## Screening crystals of space group Pmmm that contain silicon for a given volume per atom

The question is which of 12 crystals of space group Pmmm that contain silicon has a volume per atom of 13.30 Å³, within 0.30 Å³. The volume per atom was calculated for one candidate at a time, with PBE in CP2K. The mean atomic mass of each candidate is already known and is listed below.

| candidate | mean atomic mass (u) |
|---|---|
| NiIr3Si8 | 72 |
| Pd3Pt3Si2 | 120 |
| Co2PdRuSi8 | 46 |
| Hf2TiNbSi4 | 76 |
| TiSi2SnO8 | 29 |
| ZrTiNb2Si4 | 55 |
| ZrNbSi2 | 60 |
| CoNi3Si8 | 38 |
| Ti3NbSi4 | 44 |
| Ti3VSi2Ge2 | 49 |
| Si3GeO8 | 24 |
| ZrMoSiGe | 72 |

The choice of the next candidate is guided by earlier results for crystals of space group Pmmm that contain silicon, in which a higher mean atomic mass mostly coincided with a larger volume per atom.

For the first candidate, Si3GeO8, the volume per atom comes out as 8.50 Å³. That is too low, so the next candidate should have a higher mean atomic mass: NiIr3Si8, at 72 u. It gave 15.04 Å³. Draw a straight line through the last two points. It reaches the target at a mean atomic mass of roughly 59 u. ZrNbSi2, at 60 u, is the closest match left. It gives 17.01 Å³. This result for ZrNbSi2 runs against the expected trend, so the mean atomic mass cannot be relied on entirely. Since the result is above the target, I chose a crystal with a lower mean atomic mass, namely TiSi2SnO8 (29 u), which gave 9.94 Å³. A linear estimate from the last two points places the target near a mean atomic mass of 44 u. The closest remaining candidate is Ti3NbSi4, at 44 u, which yielded 14.99 Å³. A linear estimate from the last two results points to a mean atomic mass near 39 u. The closest remaining candidate is CoNi3Si8, at 38 u, which gives 13.18 Å³. This is close enough: CoNi3Si8 gives 13.18 Å³, so no further candidates were calculated.